Setting the share of As replaced by Sb to obtain a given formation energy for As2O3 (P2_1/c)

For As2O3 (P2_1/c), we search for the share of As replaced by Sb that gives a formation energy of -1.3681 eV/atom, within 0.0080 eV/atom, using PBE+D3(BJ) as implemented in VASP. We compute this quantity only at 0, 37.5, 50, 75 and 100 %.

Starting at 37.5 %, we obtain a value of -1.2599 eV/atom. Being too high, this result needs a second run to indicate the direction. At 75 %, we obtain -1.3312 eV/atom. Drawing a straight line through the two latest results places the target at about 94 %. At the nearest setting, 100 %, we find -1.3647 eV/atom. With this value inside the tolerance around the target of -1.3681 eV/atom, the search concludes.